At which biaxial strain in the (001) plane does the density of HfWTe8 (P422) reach 7.832 g/cm³, to within 0.020 g/cm³? We answer this with MACE-MPA-0 calculations in MACE. Runs are possible only at the following settings: -2.25, -1.5, -0.75 and 0 %.

The search begins with a run at 0 %, which gives 7.638 g/cm³. The value so far is too low. Since stretching a crystal usually lowers its density, the next run uses -0.75 %, which gives 7.737 g/cm³. A linear estimate from the last two runs puts the target near -1.47 %. We run at -1.5 %, the closest setting available, and get 7.838 g/cm³. This is within the tolerance, so the search ends here.

The runs described above are listed here in the sequence in which they were done.

| strain (%) | density (g/cm³) |
|---|---|
| 0 | 7.638 |
| -0.75 | 7.737 |
| -1.5 | 7.838 |